We want a crystal with a volume per atom of 13.21 Å³, to within 0.60 Å³, from a list of 10 crystals of space group Cm that contain hydrogen. The calculations, with PBE in VASP 6.6.1, go one candidate at a time. We already know the mean atomic mass of all candidates. The table lists it.

```
candidate  mean atomic mass (u)
NaH                       12.00
BaAlH6                    21.30
Na3TeH                    39.52
MoH6                      14.57
LiBH3                      4.15
Li3H2                      4.57
ZrH5                      16.04
RbH2                      29.16
W4HS8                     76.37
NaBe5H                     9.87
```

In earlier results for crystals of space group Cm that contain hydrogen, the mean atomic mass and the volume per atom have mostly risen together, so that a higher mean atomic mass meant a larger volume per atom. The search follows this trend. We start with NaH. Its volume per atom is 14.20 Å³. The result is above the target. Turning to a crystal with a lower mean atomic mass, we pick NaBe5H (9.87 u) and get 12.88 Å³. The value now falls within the accepted range around the target, so this is the crystal the search was after.